Calculations with r2SCAN in VASP are used to find the pressure at which the maximum zone-centre phonon frequency without LO shift of ScNi2 (cubic Laves) equals 371.40 cm⁻¹ to within 2.00 cm⁻¹. Only 0, 2.5, 5 and 10 GPa are available as settings for the runs.

Starting at 5 GPa, the result is 350.61 cm⁻¹.

Since the value is too low and one run does not show the trend, the next run is at 10 GPa. Result: 371.36 cm⁻¹. That meets the target of 371.40 cm⁻¹ within the set tolerance, so no further runs are needed.